The task is to pick out, from 9 crystals of space group P3m1 that contain antimony, one that has a lattice parameter a of 4.35 Å within 0.01 Å. We calculate the lattice parameter a for a single candidate at a time with r2SCAN+D3(BJ)-ATM, run in the unnamed plane-wave code.

To guide the search, we use the mean atomic mass, which is already known for every candidate and is listed in the following table.

```
candidate  mean atomic mass (u)
Al2InSbP2                    59
GaAlSb2                      85
Ga2SbAs                      84
Ga3Sb2As                     88
B3Sb2As                      58
Al2GaSb3                     81
AlInSbAs                     85
In3Sb2As                    110
Al3Sb2As                     67
```

We can let earlier results guide the search. Among crystals of space group P3m1 that contain antimony, those with a higher mean atomic mass have mostly also shown a larger lattice parameter a.

The first candidate is Al2InSbP2, and the calculation gives a lattice parameter a of 4.12 Å.

To bring the value up toward the target, we pick a crystal with a higher mean atomic mass, namely Al3Sb2As with 67 u. It yields 4.22 Å.

From a linear estimate based on the last two results, the target lies at a mean atomic mass of about 77 u. Among those left, Al2GaSb3 is nearest (81 u) and gives 4.34 Å.

Since this result falls within the tolerance, we have found the crystal that matches 4.35 Å, after three runs.